The mean nearest-neighbour distance of KLaZrSnO6 (I-4) as a function of biaxial strain in the (110) plane

The question here concerns KLaZrSnO6 (I-4): for what biaxial strain in the (110) plane is its mean nearest-neighbour distance equal to 2.1861 Å, within 0.0020 Å? I address it with PBEsol, as implemented in VASP. The available data are limited to the settings -2, -1, 0, +1 and +2 %.

The run at -1 %, with which I began, gives 2.1584 Å. It is known that stretching a crystal usually moves its atoms apart. With the current value too low, this points me towards 0 %, where the result is 2.1730 Å. A linear estimate from the last two results places the target near +0.9 %. I therefore ran at +1 %, the closest setting available, which gives 2.1813 Å. A straight line through the last two runs reaches the target at about +1.6 %. The nearest available setting is +2 %, and there I obtain 2.1873 Å. This lies within the tolerance of the target, so I end the search here, after four runs.

The following table gathers the runs described above in the order in which they were made.

\begin{tabular}{lr}
\hline
strain (\%) & mean nearest-neighbour distance (Å) \\
\hline
-1 & 2.1584 \\
0 & 2.1730 \\
1 & 2.1813 \\
2 & 2.1873 \\
\hline
\end{tabular}